# Search for a chosen maximum zone-centre phonon frequency without LO shift among crystals of the CdI2 type

Which of 9 crystals of the CdI2 type has a maximum zone-centre phonon frequency without LO shift of 216 cm⁻¹, within 6 cm⁻¹? The maximum zone-centre phonon frequency without LO shift is calculated for one candidate at a time, with rev-vdW-DF2 in Quantum ESPRESSO.

Earlier calculations give the volume per atom of each candidate. The table below lists them.

| candidate | volume per atom (Å³) |
|---|---|
| CdI2 | 36.35 |
| SnS2 | 23.08 |
| ZrSe2 | 25.27 |
| TiSe2 | 21.55 |
| ZrTe2 | 29.90 |
| PdO2 | 11.50 |
| ZrS2 | 22.48 |
| TiTe2 | 26.66 |
| HfTe2 | 29.87 |

For crystals of the CdI2 type, earlier results link a larger volume per atom with a lower maximum zone-centre phonon frequency without LO shift in most cases. The choice of the next candidate followed this rule.

The first candidate is ZrS2. Its maximum zone-centre phonon frequency without LO shift is 319 cm⁻¹.

This lies above the target. A larger volume per atom is needed. TiTe2 has 26.66 Å³ and gives 267 cm⁻¹.

A linear estimate from the last two results gives a volume per atom of about 30.76 Å³. The closest remaining crystal is ZrTe2, at 29.90 Å³. Its result is 215 cm⁻¹.

This crystal is therefore the one sought.